Iodine-doped crystals screened for substitution energy

Among 16 iodine-doped crystals, the target is a substitution energy of 0.61 eV to within 0.05 eV. Calculations use PET-OMat-S+D3(BJ) in UPET 0.3.1 and treat one candidate at a time.

Earlier calculations give the distance to the site's neighbours of each candidate, listed below.

| candidate | crystal structure | defect | mean distance to neighbours (Å) |
|---|---|---|---|
| MoSeS | P6_3mc | I-doped, +1.5% biaxial strain in the (0001) plane, cell of 24 atoms | 2.726 |
| Mo2Se3S | P3m1 | I-doped, cell of 24 atoms | 2.718 |
| HfSn3Se6S2 | P3m1 | I-doped, cell of 36 atoms | 3.001 |
| Ga2SeS | P-6m2 | I-doped, cell of 32 atoms | 2.763 |
| Se | P3_121 | I-doped, cell of 27 atoms | 2.783 |
| Mo2TeSeS2 | P3m1 | I-doped, cell of 24 atoms | 2.724 |
| ZrHf2SeS5 | P3m1 | I-doped, cell of 36 atoms | 2.917 |
| MgZn2SeS2 | P3m1 | I-doped, +1.5% biaxial strain in the (0001) plane, cell of 24 atoms | 2.769 |
| Sb2S3 | Pnma | I-doped, cell of 40 atoms | 3.058 |
| Ga3InSe2S2 | P3m1 | I-doped, cell of 32 atoms | 2.914 |
| WTeS | P-3m1 | I-doped, −2.25% biaxial strain in the (0001) plane, cell of 24 atoms | 2.741 |
| Na4AgCl5 | Immm | I-doped, cell of 30 atoms | 2.993 |
| Hf2PtS6 | P-3m1 | I-doped, cell of 36 atoms | 2.910 |
| SnSeS | P2/m | I-doped, cell of 24 atoms | 3.042 |
| SbTe | P-3m1 | I-doped, cell of 48 atoms | 3.276 |
| Sn3Se5S | P3m1 | I-doped, cell of 36 atoms | 3.063 |

Within iodine-doped crystals, earlier results link a larger distance to the site's neighbours to a lower substitution energy in most cases. Candidates are chosen with this in mind.

For I-doped Ga3InSe2S2, the first candidate, the substitution energy comes out at 0.86 eV. Since the value is above the target, the next candidate has a larger distance to the site's neighbours: I-doped Na4AgCl5 at 2.993 Å, giving 1.03 eV. Against expectation, I-doped Na4AgCl5 moves the result away from the target. The distance to the site's neighbours is therefore not the only factor, and further candidates follow. Since the value is above the target, the next candidate has a larger distance to the site's neighbours: I-doped Sb2S3 at 3.058 Å, giving 0.61 eV. With this result the crystal in question is found, after three runs.